### Finding a wanted minimum direct gap among crystals that contain nitrogen

This search asks which of 10 crystals that contain nitrogen has a minimum direct gap of 1.0 eV to within 0.1 eV. Candidates are calculated one by one with SCAN, using GPAW 26.7.0. Structure relaxation had been done separately, with PBEsol. The mean atomic mass is already known for every candidate and is listed below.

| candidate | structure | mean atomic mass (u) |
|---|---|---|
| GaIn2N3 | P-3m1 | 56.9 |
| ScN | P6_3/mmc | 29.5 |
| GaAl3N4 | P-43m | 25.8 |
| ScInN2 | P4/mmm | 46.9 |
| Al5GaN6 | P3m1 | 24.1 |
| MgSiN2 | R3m | 20.1 |
| Ca2HN | R-3m | 23.8 |
| YAlN2 | P3m1 | 36.0 |
| LiSi2N3 | Cmc2_1 | 17.5 |
| ScGaN2 | P3m1 | 35.7 |

The choice is guided by a trend seen in earlier results for crystals that contain nitrogen: a higher mean atomic mass mostly means a smaller minimum direct gap.

Our first choice is Ca2HN, with a result of 2.3 eV. The result is above the target. Next is ScGaN2, with a higher mean atomic mass of 35.7 u, which gives 2.7 eV. The result for ScGaN2 moved away from the target, against the rule of thumb. So the mean atomic mass is not all that counts. We continue the search. We need a lower value, so we choose ScInN2 with its higher mean atomic mass of 46.9 u. It gives 1.4 eV. Since the value is too high, we move to GaIn2N3, which has a higher mean atomic mass (56.9 u). The result is 1.0 eV. This crystal meets the target of 1.0 eV, so the search stops after four runs.